**In search of the right biaxial strain in the (0001) plane: the maximum zone-centre phonon frequency without LO shift of GaN (wurtzite)**

The aim here is to find the biaxial strain in the (0001) plane at which GaN (wurtzite) attains a maximum zone-centre phonon frequency without LO shift of 662.0 cm⁻¹, to within 1.0 cm⁻¹. The answer comes from calculations with PBEsol, run in VASP 6.6.1. Calculations are available only at the following settings: 0, +1, +2 and +3 %.

An initial run is made at 0 %, and it gives 677.1 cm⁻¹. Since the first run already used an extreme setting and its result came out too high, there was no choice about the direction of the next step. That step was +1 %, with a result of 668.8 cm⁻¹. A straight line through the last two runs reaches the target at about +1.8 %. The nearest available setting is +2 %, which gives 661.4 cm⁻¹. The value is acceptably close to 662.0 cm⁻¹, and no further runs are required.